Which of 12 crystals of space group I4/mmm has a density of 3.34 g/cm³, within 0.20 g/cm³? The density is calculated with LDA in VASP, one candidate at a time. The mean atomic mass is already known for every candidate:

```
candidate   mean atomic mass (u)
C                           12.0
LaYB8C4                     25.9
Cd2SnTeSe2                 104.8
Ba2SnO4                     65.3
NbSi2                       49.7
NaBrF                       40.6
Ti3WC4                      46.9
Ba2GeO4                     58.8
GaIn2N3                     56.9
Ba2PbO4                     78.0
LaN2                        55.6
SrPd2As2                    90.1
```

Among crystals of space group I4/mmm, a higher mean atomic mass mostly goes with a higher density, according to earlier results. The search uses this as a guide.

Ti3WC4 is calculated first. The result is 7.99 g/cm³.

The value lies above the target, so the next candidate needs a lower mean atomic mass. C, with 12.0 u, gives 3.41 g/cm³.

That settles it: this is the crystal that was looked for.